Biaxial strain in the (001) plane as a control parameter for the minimum direct gap of CaLa2S4 (I-42d)

Calculations with vdW-DF2 in SIESTA are used to locate the biaxial strain in the (001) plane at which CaLa2S4 (I-42d) has a minimum direct gap of 2.25 eV, within 0.01 eV. The crystal structures used in these calculations had previously been relaxed with PBEsol. Calculations are available only at -2, -1, 0, +1 and +2 %.

The initial run is made at 0 % and gives 2.17 eV. The value falls short of the target, but one run alone does not reveal the direction to go. A second run at -1 % gives 2.09 eV. A linear estimate from the last two runs places the target near +1.0 %. The closest setting that can be used is +1 %, and it yields 2.25 eV. The result is close enough to 2.25 eV to lie within the tolerance, so the search stops here.